This section seeks, among 12 crystals that contain sulfur, one whose cohesive energy is 4.477 eV/atom within 0.040 eV/atom. Each candidate is calculated in turn with PBEsol in VASP 6.6.1. Prior to the calculations reported here, each structure was relaxed with r2SCAN+D3(BJ).

Listed below is the mean atomic mass of each candidate, which is already known.

```
candidate  structure  mean atomic mass (u)
Si2TeS3           Cm                 46.66
GeS2        P4_2/nmc                 45.58
SiS2        P4_2/nmc                 30.74
SiS2            Ibam                 30.74
SiSeS           P2/m                 46.37
CS2           rutile                 25.38
CSO              R3m                 20.02
InS              R3m                 73.44
SiS2       CdI2 type                 30.74
SiTeS           Ima2                 62.58
SnSeS           P2/m                 76.58
SO2             Aea2                 21.35
```

As earlier results for crystals that contain sulfur show, those with a higher mean atomic mass tend to have a lower cohesive energy, which serves as a guide in choosing candidates.

For CSO, the first candidate, the cohesive energy comes out as 5.474 eV/atom. Next comes SiTeS, chosen for its higher mean atomic mass of 62.58 u because the last result was too high, and it yields 4.007 eV/atom. Linear estimation from the last two results gives a mean atomic mass of about 48.94 u. Of the remaining crystals, Si2TeS3, at 46.66 u, lies nearest, and it yields 4.274 eV/atom. Next comes GeS2, chosen for its lower mean atomic mass of 45.58 u because the last result was too low, and it yields 3.931 eV/atom. Contrary to expectation, the value for GeS2 moves away from the target. Clearly mean atomic mass is not the only factor, and the search continues. With the value too low, CS2 follows, having a lower mean atomic mass of 25.38 u. It gives 4.613 eV/atom. Too high a result points to a higher mean atomic mass, and SiS2 (P4_2/nmc), at 30.74 u, is calculated next, yielding 4.500 eV/atom. With this result inside the tolerance, the search among crystals ends after six runs.